## Crystals of four elements screened by elastic constant C12

Which of 11 crystals of four elements has an elastic constant C12 of 52.01 GPa, within 7.00 GPa? We calculate the elastic constant C12 with PET-OMAD-S in UPET, one candidate at a time.

The mean nearest-neighbour distance of each candidate is known from earlier calculations and is listed in the table below.

\begin{tabular}{lrr}
\hline
candidate & structure & mean nearest-neighbour distance (Å) \\
\hline
RbLaAsCl & R3m & 3.067 \\
Al4AsPN2 & P-42m & 2.074 \\
Al3Ga5Sb3As5 & P3m1 & 2.500 \\
Zn2GeSnO6 & R3 & 1.941 \\
Zn2Sn2TeSe3 & P4/mmm & 2.841 \\
MgCdHgS3 & P3m1 & 2.488 \\
Ta3VMoC5 & R3m & 2.166 \\
Hf2TiNb2N5 & I4mm & 2.161 \\
LiCu2AgTe2 & P-3m1 & 2.646 \\
ZrZnCu2S4 & I-42m & 2.301 \\
Sr6BiPN2 & Fm-3m & 2.754 \\
\hline
\end{tabular}

The choice is guided by earlier results for crystals of four elements, in which a larger mean nearest-neighbour distance mostly goes with a lower elastic constant C12.

The search begins with LiCu2AgTe2, for which the elastic constant C12 is 42.00 GPa. Since the result is below the target, the next candidate should have a smaller mean nearest-neighbour distance. We choose Al3Ga5Sb3As5 (2.500 Å), which gives 40.20 GPa. Al3Ga5Sb3As5 does not follow the rule of thumb, since its result lies further from the target. So the mean nearest-neighbour distance is not all that counts, and the search continues. Since the result is below the target, the next candidate should have a smaller mean nearest-neighbour distance. We choose MgCdHgS3 (2.488 Å), which gives 48.12 GPa. This matches the target of 52.01 GPa within the tolerance, so this crystal is the one we were looking for, found after three runs.